Among 13 crystals of space group Pmm2 that contain ruthenium, one with a density within 0.300 g/cm³ of 9.949 g/cm³ is sought. Calculations are performed with PBEsol in VASP for a single candidate at a time. For all candidates, the mean atomic mass is available in advance, as shown below.

```
candidate      mean atomic mass (u)
CoCuRu2                       81.15
RuOsB4                        55.76
Al5Ni2IrRu                    60.62
Cu5AgPtRu                     90.22
AgIrRu2                      125.56
Al5CuRu2                      50.07
Al8CuRuMo2                    47.70
CuRuWMo                      111.10
PtRu3                        124.57
Ni3Pd2PtRu2                   98.27
NiIrRu2                      113.26
Ti2TaNbCu2Ru2                 87.35
TaNbCo5Ru                     83.70
```

Among crystals of space group Pmm2 that contain ruthenium, a higher mean atomic mass has in earlier results mostly gone with a higher density, and the selection is guided accordingly.

1. The search begins with AgIrRu2, which gives 14.556 g/cm³.
2. Since the result is too high, the search moves to a lower mean atomic mass. The candidate Ti2TaNbCu2Ru2, whose mean atomic mass is 87.35 u, gives 9.929 g/cm³.

Accordingly, this is the crystal sought, and the search is concluded.